**Matching a prescribed minimum direct gap within a set of crystals that contain zinc**

To find which of 13 crystals that contain zinc reaches a minimum direct gap of 2.2 eV within 0.1 eV, the candidates are calculated one by one with PBEsol+D3(BJ) in GPAW. Structural relaxation had already been done with PBEsol, and the calculations use those structures.

Already known for all candidates, the mean atomic mass is collected in the table below.

| candidate | structure | mean atomic mass (u) |
|---|---|---|
| Zn10TeSe8S | Cm | 72 |
| Mg3Zn4CdO8 | Pm | 36 |
| MgZn2CdS4 | P3m1 | 49 |
| ZnCdSeS | R3m | 72 |
| ZnSe | zinc blende | 72 |
| KLiZnS2 | I-4m2 | 35 |
| MgZn2Te3 | P3m1 | 90 |
| MgZn2S3 | P3m1 | 42 |
| ZnGeN2 | Pna2_1 | 42 |
| MgZn2Se3 | P3m1 | 65 |
| ZnSiO3 | C2/m | 28 |
| SrZn2P2 | P-3m1 | 56 |
| Zn4TeSe3 | Cm | 78 |

Within crystals that contain zinc, earlier results show that the minimum direct gap is mostly smaller where the mean atomic mass is higher. This tendency guides the selection. With ZnSe as the first candidate, the result is 1.3 eV. Since the value is too low, a crystal with a lower mean atomic mass is chosen next. This is MgZn2S3, with 42 u, and it gives 2.2 eV. The tolerance is satisfied, which identifies this crystal as the one the search was looking for.